Question: which of 9 crystals that contain gallium has a band gap of 1.441 eV, within 0.200 eV? We calculate the band gap with HSE06 in the unnamed plane-wave code, one candidate at a time. The crystal structures were relaxed beforehand with PBE, a different method from the one used here.

The mean atomic mass is known for all candidates. Here it is:

| candidate | structure | mean atomic mass (u) |
|---|---|---|
| ScGa3O6 | R3 | 35.0 |
| GaAlN2 | R-3m | 31.2 |
| AlGaInTe2S2 | Pm | 75.8 |
| YGaO3 | R3c | 41.3 |
| Sc3GaIn2N6 | C2/m | 43.2 |
| Al2Ga3Sb4As | R3m | 82.5 |
| GaInAs2 | R3m | 83.6 |
| Al5GaP6 | P31m | 32.5 |
| ScGaO3 | R3c | 32.5 |

Earlier results on crystals that contain gallium link the two properties. Where the mean atomic mass is higher, the band gap is mostly smaller, and this guides which candidate to try.

We start with ScGaO3, which gives 5.296 eV. The result is above the target, so we move to a higher mean atomic mass. AlGaInTe2S2 has 75.8 u and gives 0.000 eV. Below target. Next is Sc3GaIn2N6, with a lower mean atomic mass of 43.2 u. Result: 1.345 eV. This crystal meets the condition, and the search ends here.